**Finding the pressure at which Sr2CoWS6 (Fm-3m) has a given volume per atom**

Find the pressure for which the volume per atom of Sr2CoWS6 (Fm-3m) equals 19.1 Å³, within 0.1 Å³. The calculations use PBE and run in GPAW 26.7.0. The allowed settings are 0, 2, 4 and 8 GPa. We cannot run a calculation at any other setting.

Start with 0 GPa. The calculation returns 20.8 Å³.
The value so far is too high. We know that pressure lowers the volume per atom. So the next setting is 2 GPa, on the side this points to. It gives 20.3 Å³.
A linear estimate from the last two runs gives about 6.8 GPa. The nearest available setting is 8 GPa. There we get 19.1 Å³.
This value is close enough to the target of 19.1 Å³. The search stops here.